The runs below search for the biaxial strain in the (0001) plane that gives GaN (wurtzite) a mean nearest-neighbour distance of 1.963 Å, allowing 0.001 Å either way. They were done with r2SCAN in GPAW 26.7.0. The settings covered by the runs are -0.5, 0, +0.5 and +1 %. No other settings can be checked with this data.

At −0.5 %, the first calculation gives 1.958 Å. Because stretching a crystal usually moves its atoms apart, a value that is too low tells us which side to search next. The next setting is 0 %, with a result of 1.964 Å. That lies close enough to the target of 1.963 Å, so no further runs are needed. If one interpolates between the runs, a value of exactly 1.963 Å corresponds to about −0.083 %.